We want the maximum zone-centre phonon frequency without LO shift of TaNbW2Se4S4 (P-6m2) to be 392.5 cm⁻¹, give or take 1.0 cm⁻¹. The setting we change is the biaxial strain in the (0001) plane. Each run is a PBE+D3(BJ) calculation in the unnamed plane-wave code. Pick from -1.6, -0.8, 0, +0.8 and +1.6 %. Those are the only settings we can run.

The first run, at 0 %, gives 400.9 cm⁻¹.

Too high. We do not yet know which way the setting should move. A second run at +0.8 % gives 393.0 cm⁻¹.

This is close enough to the target of 392.5 cm⁻¹, and we stop after two runs.